# Strain along [010] under uniaxial stress required for a target volume per atom in Cu4GeSnTe6 (Cm)

The question was at which strain along [010] under uniaxial stress the volume per atom of Cu4GeSnTe6 (Cm) reached 28.530 Å³, within 0.010 Å³. It was answered with PET-OMat-S calculations in UPET. Runs were available for -1, -0.5, 0, +0.5 and +1 %, and only for these.

A first run was made at -1 %. It gave 28.381 Å³. -0.5 % was run next and gave 28.438 Å³. It lay on the side indicated by physics, since stretching a crystal usually gives it more volume and the value so far had been too low.

A linear estimate from the last two runs put the target at about +0.31 %. The run was made at +0.5 %, the closest setting available, and gave 28.535 Å³. With this the target of 28.530 Å³ was met within the tolerance, and the search stopped.

Every run mentioned above appears in the table that follows, ordered as it was carried out.

```
strain (%)  volume per atom (Å³)
-1                        28.381
-0.5                      28.438
0.5                       28.535
```